Finding a crystal with a set formation energy among crystals of space group P2/m

The question is which of 10 crystals of space group P2/m has a formation energy of −3.9647 eV/atom, within 0.0700 eV/atom. The formation energy is calculated with SevenNet-0+D3(BJ) in SevenNet, one candidate at a time. For each candidate, the volume per atom was calculated earlier. The table below collects these values.

```
candidate  volume per atom (Å³)
HfPtS4                    18.82
Hf3TiS8                   20.60
ZrPtSe4                   21.99
ZnCdCl4                   23.60
Mg2Br3Cl                  25.81
BaSrCa2F8                 15.97
NaMgHCl2                  17.41
BiSbTeSe2                 28.89
MgZn2O3                    9.76
CsRbBi2F8                 19.09
```

Earlier results cover crystals of space group P2/m. Within this group, the formation energy is mostly higher when the volume per atom is larger. This trend guides the next choice.

1. The first candidate is Mg2Br3Cl. Its formation energy comes out as −1.8267 eV/atom.
2. The value lies above the target. So the next candidate should have a smaller volume per atom. BaSrCa2F8 is chosen, at 15.97 Å³. Its result is −3.9285 eV/atom.

Its value meets the target of −3.9647 eV/atom within the tolerance. The search stops with this crystal.